The question taken up next concerns FeS2 (Pa-3): which pressure gives it a shortest interatomic distance of 2.156 Å, to within 0.001 Å? It is settled by calculations with r2SCAN in the unnamed plane-wave code. Calculations are available at -2, 0, 4.5, 7.5, 9, 15 and 22.5 GPa and at no other settings.

Starting at 9 GPa gives a value of 2.131 Å. The value so far is too low. Since pressure usually brings the atoms closer together, the next setting is 4.5 GPa, which gives 2.141 Å.

A linear estimate from the last two results puts the target near −2.2 GPa. The closest setting that can be used is −2 GPa, where the result is 2.158 Å. Bracketed by the runs at −2 GPa and 4.5 GPa, the target is to be sought between these settings. A run at 0 GPa gives 2.152 Å. Between −2 GPa and 0 GPa, two adjacent settings, the target of 2.156 Å is passed, but both results miss it by more than the tolerance. Of these, −2 GPa comes nearest, at 2.158 Å. Linear interpolation places the target at about −1.3 GPa.